The aim is to find, among 11 crystals of two elements, a crystal with a minimum direct gap of 1.6 eV within 0.2 eV. Candidates are calculated one after another with PBEsol+D3 in GPAW. Structural relaxation was done beforehand, with PBEsol.

The known values of the mean atomic mass for all candidates are as follows.

\begin{tabular}{lrr}
\hline
candidate & structure & mean atomic mass (u) \\
\hline
SiO2 & P4\_12\_12 & 20 \\
InS & Pnnm & 73 \\
SiO2 & C222\_1 & 20 \\
Be2C & antifluorite & 10 \\
Ga2O3 & R-3c & 37 \\
CdP2 & P4\_32\_12 & 58 \\
CO2 & P4\_12\_12 & 15 \\
AlP & zinc blende & 29 \\
InSe & Pnnm & 97 \\
Al2Te3 & I4\_1md & 87 \\
BP & zinc blende & 21 \\
\hline
\end{tabular}

Among crystals of two elements, a higher mean atomic mass mostly goes with a smaller minimum direct gap, according to earlier results. The search uses this to choose the next candidate.

For Be2C, the first candidate, the calculated minimum direct gap is 4.2 eV.

Too high. A higher mean atomic mass should help, so CdP2 (58 u) comes next and yields 1.5 eV.

This crystal is the one that was looked for, and the search ends here.